**Searching films that contain silicon for a target ionisation energy**

Which of 12 films that contain silicon has an ionisation energy of 4.68 eV, within 0.07 eV? We calculate the ionisation energy for one candidate at a time, with PBE+D3(BJ) in GPAW. PBEsol provides the relaxed structures. The calculations here start from them.

For each candidate, earlier calculations provide the band gap. We list these values below.

| candidate | crystal structure | film | band gap (eV) |
|---|---|---|---|
| Si15P2N18(0001) | – | 7 Å, P at the surface | 1.5 |
| Si15Sb2N18(0001) | – | 7 Å, Sb at the surface | 1.5 |
| MgSiN2(110) | I-42d | 9.8 Å | 2.7 |
| SnGeSiC(11-20) | P3m1 | 3.7 Å | 0.8 |
| SiGe2Pb(11-20) | R3m | 4.2 Å | 0.4 |
| Si2Ge3C(11-20) | P3m1 | 3.7 Å | 0.5 |
| Si2SeO3(0001) | – | 7 Å, Se at the surface | 2.4 |
| CdSiP2(11-20) | R3m | 7.8 Å | 0.5 |
| Si2GeN4(010) | P2_1/m | 7.4 Å | 1.1 |
| SiO2(0001) | P3_221 | 16.3 Å | 4.0 |
| SiGe2Sn(11-20) | R3m | 4.1 Å, H-capped | 2.0 |
| Si3N4(0001) | – | 7 Å, N at the surface | 2.0 |

Earlier results for films that contain silicon show that those with a larger band gap mostly have a higher ionisation energy. We use this to guide the choice.

The first candidate is Si3N4(0001). Its ionisation energy comes out as 5.77 eV.

Above the target. Next comes SnGeSiC(11-20), with a smaller band gap of 0.8 eV. It gives 4.70 eV.

This crystal fits the target of 4.68 eV. We end the search here.